The density of MgF2 (rutile) depends on the pressure. The aim is a value of 3.33 g/cm³, within 0.01 g/cm³. The runs use PBEsol+D3(BJ) in GPAW. Calculations are available only at 0, 2.5, 5 and 10 GPa.

A first calculation at 0 GPa yields 3.19 g/cm³. A result that is too low calls for a change of setting. The change is chosen because pressure raises the density. 5 GPa is taken next. It yields 3.33 g/cm³. The target of 3.33 g/cm³ is reached within the tolerance. The search ends after two runs.